## Which of the films that contain oxygen has the wanted work function?

This example searches 13 films that contain oxygen for a work function of 5.92 eV, within 0.10 eV. Using Quantum ESPRESSO with PBEsol, we calculate the candidates one by one. For each candidate, the mean nearest-neighbour distance is known from earlier calculations:

```
candidate      crystal structure    film  mean nearest-neighbour distance (Å)
IrWO4(100)               P-42_1m   4.6 Å                                 1.88
Sb2PClO(100)              P4/nmm   5.8 Å                                 2.41
TiCrO4(100)                 Cmmm   9.6 Å                                 1.85
Sr2CrO4(001)              I4/mmm   6.3 Å                                 2.11
ZnCdO2(110)               P4/mmm   4.5 Å                                 2.14
MgFe2O3(001)              I4/mmm  19.3 Å                                 2.08
WMoO4(100)                  Cmmm   3.5 Å                                 1.95
HfNbO4(100)                I-4m2   6.0 Å                                 1.95
TaNb3O8(100)                Cmmm  10.4 Å                                 1.95
TiVO4(010)                  Cmmm  13.0 Å                                 1.86
InCuO2(10-10)               R-3m   4.8 Å                                 1.87
CoO(001)               rock salt   8.4 Å                                 2.02
HfTiW2O8(010)               Cmmm   3.4 Å                                 1.94
```

The choice is guided by earlier results for films that contain oxygen. In these, a larger mean nearest-neighbour distance mostly comes with a smaller work function.

1. For the first candidate, CoO(001), the work function is 4.41 eV.
2. Below the target: a smaller mean nearest-neighbour distance is needed, and TiCrO4(100), at 1.85 Å, gives 6.30 eV.
3. A straight line through the last two results puts the target at a mean nearest-neighbour distance of about 1.88 Å. Of the remaining candidates, IrWO4(100) comes nearest, with 1.88 Å, and gives 5.31 eV.
4. That is too low, so the next candidate should have a smaller mean nearest-neighbour distance: TiVO4(010), at 1.86 Å. It gives 5.32 eV.

After four runs, it is worth taking stock. The rule behind the search, together with the values computed so far, places the wanted mean nearest-neighbour distance between 1.85 Å and 1.86 Å. None of the candidates left to try has a value in that interval, so the search stops at this point. Of the crystals computed, TiCrO4(100) came closest, at 6.30 eV.